Choosing the strain along [1-100] under uniaxial stress for In4SiGe3O14 (R-3m) to reach a set band gap

This search looks for the strain along [1-100] under uniaxial stress that brings the band gap of In4SiGe3O14 (R-3m) to 1.217 eV, with a tolerance of 0.005 eV, using PBE calculations run in VASP 6.6.1. The calculations are restricted to the following settings: -3, -2, -1 and 0 %.

The initial setting is 0 %, and it gives 1.149 eV.

The starting setting was at one end of the range, and the value it produced is too low. This leaves only settings on one side to try. We therefore continue with -1 %, which yields 1.181 eV.

A straight line through the last two runs reaches the target at about -2.1 %. The nearest available setting is -2 %, which gives 1.217 eV.

This lies within the tolerance, which completes the search.